This memo describes a search for the pressure at which HfTa2VO8 (C222) has a change in volume per atom of -4.028 %, with a tolerance of 0.300 %. The calculations use MACE-MPA-0 in MACE. Only the following settings can be evaluated: 3, 6, 9 and 12 GPa.

At 9 GPa, the initial run gives -6.096 %. This is below the target. As a single run does not show in which direction to move, a second run is made at 12 GPa. It gives -7.918 %.

A straight line through the last two runs reaches the target at about 5.6 GPa. The nearest available setting is 6 GPa, which gives -4.192 %. The result agrees with the target of -4.028 % within the tolerance, so no further runs are needed.

All runs discussed in the preceding text are summarized in the table below, in order of execution.

| pressure (GPa) | change in volume (%) |
|---|---|
| 9 | -6.096 |
| 12 | -7.918 |
| 6 | -4.192 |